A search among crystals that contain nickel for a wanted elastic constant C12

There are 10 crystals that contain nickel to choose from. The aim is an elastic constant C12 of 115.2 GPa, within 3.0 GPa. Candidates are calculated one after the other with AM05 in SIESTA.

We begin with known results. Earlier calculations provide the mean nearest-neighbour distance of each candidate, as listed below.

```
candidate     structure  mean nearest-neighbour distance (Å)
NbNiSi     half-Heusler                                2.431
Ni3Au        Cu3Au type                                2.569
TaNiSi     half-Heusler                                2.427
NiSb          NiAs type                                2.568
V2Ni       antifluorite                                2.385
NiH           rock salt                                1.833
AlNi               R-3m                                2.488
NiCu2          fluorite                                2.331
NiO                R-3m                                2.059
In2Ni      antifluorite                                2.656
```

Earlier results suggest a rule that holds for crystals that contain nickel. Where the mean nearest-neighbour distance is larger, the elastic constant C12 is mostly lower. We follow this rule in choosing candidates.

1. The first candidate is V2Ni. Its elastic constant C12 comes out as 158.8 GPa.
2. The value is too high. A larger mean nearest-neighbour distance is called for, so In2Ni comes next (2.656 Å). The result is 59.7 GPa.
3. Drawing a straight line through the last two points, we expect the target at a mean nearest-neighbour distance of roughly 2.504 Å. We take AlNi (2.488 Å), the nearest remaining. The result is 107.5 GPa.
4. On a linear estimate, the target corresponds to a mean nearest-neighbour distance of about 2.461 Å. The nearest remaining candidate is NbNiSi, with a mean nearest-neighbour distance of 2.431 Å. It yields 141.3 GPa.

This search closes without a result after four runs. Its guiding rule and the values found so far point to a mean nearest-neighbour distance above 2.431 Å and below 2.488 Å. No candidate left untried lies in that window. The best approach was 107.5 GPa, for AlNi.